### Solving for biaxial strain in the (001) plane: the density of SiC (Cm)

At which biaxial strain in the (001) plane does the density of SiC (Cm) reach 3.045 g/cm³, within 0.007 g/cm³? PBE calculations in VASP 6.6.1 answer this. Only 0, +1, +2 and +3 % are available as settings for the runs.

At 0 %, the first calculation yields 3.136 g/cm³. The current result is too high. We use the fact that stretching a crystal usually lowers its density and choose +2 % as the next setting. This run gives 3.048 g/cm³. We accept this result, since it falls within the tolerance around the target 3.045 g/cm³. The search ends after two runs.